### WO3 (ReO3 type): biaxial strain in the (001) plane needed for a chosen in-plane stress

Target: an in-plane stress of -3.16 GPa for WO3 (ReO3 type), within 0.70 GPa, to be reached by adjusting the biaxial strain in the (001) plane. Runs use PET-OMAD-S in UPET. We can run at -1, -0.5, +0.5 and +1 %, nothing in between.

The first run, at +1 %, gives 6.13 GPa. More stretching needs more tensile stress. With the current value too high, that points to -0.5 %, which gives -3.35 GPa. Target reached within the tolerance after two runs, so no further runs are needed. By interpolation between the runs, the setting for exactly -3.16 GPa is about -0.470 %.